Aim of this experiment: find, among 16 crystals of space group P4mm, one with a density of 4.1 g/cm³ (tolerance 0.3 g/cm³). Method: PBEsol in VASP, one candidate after the other.

For every candidate, the mean atomic mass is known beforehand. It is given in the following table.

| candidate | mean atomic mass (u) |
|---|---|
| ZrHfN2 | 74.43 |
| Sr2TaGaN4 | 60.24 |
| Na2Ag2TeS | 70.23 |
| CrCoBi2O6 | 62.49 |
| MgCdPb2O4 | 76.89 |
| Mn2Cu2SbAs | 72.27 |
| TaAlRhRu | 102.98 |
| BaSrZrSnO6 | 53.09 |
| ScGe2SbTe2 | 94.53 |
| Nb2CuAg | 89.31 |
| NiIrSiGe | 87.91 |
| Co2Pd2Si5Ge | 54.38 |
| Ni3Ag3Sn2 | 92.14 |
| LiNbO3 | 29.57 |
| LaYCu2Te2O2 | 80.26 |
| CoAu2Sn | 142.90 |

The choice is guided by earlier results for crystals of space group P4mm. In those, crystals with a higher mean atomic mass mostly show a higher density.

The first candidate is ZrHfN2. Its density comes out as 10.7 g/cm³. Since we are above the target, we move to a lower mean atomic mass. LiNbO3, at 29.57 u, gives 4.0 g/cm³. Hence this crystal is the one we set out to find, and the search ends.